Tuning the minimum direct gap of BaClF (P4/nmm) by biaxial strain in the (001) plane

At what biaxial strain in the (001) plane does the minimum direct gap of BaClF (P4/nmm) equal 6.03 eV to within 0.01 eV? This is determined by r2SCAN calculations in Quantum ESPRESSO. Structures: relaxed with PBE prior to these calculations. Calculations are available only at the following settings: 0, +0.8, +1.6 and +2.4 %.

Run 1: at 0 %, result 6.00 eV.

With +1.6 %, the next run gives 6.07 eV. This setting was chosen because the first run, made at the outermost available setting, gave a value below the target, which leaves settings on one side only.

A straight line through the last two runs reaches the target at about +0.69 %. The nearest available setting is +0.8 %, which gives 6.03 eV.

At +0.8 %, with 6.03 eV, the target of 6.03 eV is met after three runs.